Among 8 crystals of space group Pm that contain germanium, we look for a minimum direct gap of 0.6 eV. A deviation of up to 0.1 eV is accepted. Candidates are calculated one by one with PBEsol, using GPAW 26.7.0.

Earlier calculations give the formation energy of each candidate:

```
candidate   formation energy (eV/atom)
GeSnS2                         −0.3991
Si5Ge3                          0.0152
K2GeSnBr6                      −1.2362
Cs2GeSnCl6                     −1.4451
CsGeI2F                        −1.4733
Si7GeSn4                        0.1032
ZrSiGeN4                       −0.7675
ZrGe3O8                        −2.0291
```

Among crystals of space group Pm that contain germanium, earlier results link formation energy and minimum direct gap: those with a higher formation energy mostly have a smaller minimum direct gap. This helps us pick.

We calculate Cs2GeSnCl6 first. It gives 3.3 eV.

This is too high. So the next crystal should have a higher formation energy. We take Si7GeSn4, with formation energy 0.1032 eV/atom. It gives 0.2 eV.

A straight line through the last two results reaches the target at a formation energy near −0.0966 eV/atom. The closest candidate still left is Si5Ge3 (0.0152 eV/atom), which gives 0.6 eV.

So the search ends with this crystal, close enough to 0.6 eV.